We seek the share of Pd replaced by Rh at which the transverse speed of sound of Pd (fcc) equals 3.16 km/s to within 0.08 km/s. The calculations use PBEsol as implemented in VASP 6.6.1. Runs are limited to 0, 25, 50, 75 and 100 %, and no intermediate settings are available.

Starting at 0 %, we obtain 2.05 km/s. At the extreme setting used first, the value was too low. Settings on one side are therefore the only ones left, and 50 % was tried next. It gave 2.88 km/s.

The last two results define a straight line that meets the target at about 67 %. At 75 %, the nearest setting available, the value is 3.21 km/s. With this, the target of 3.16 km/s is met within the tolerance, and the search stops here.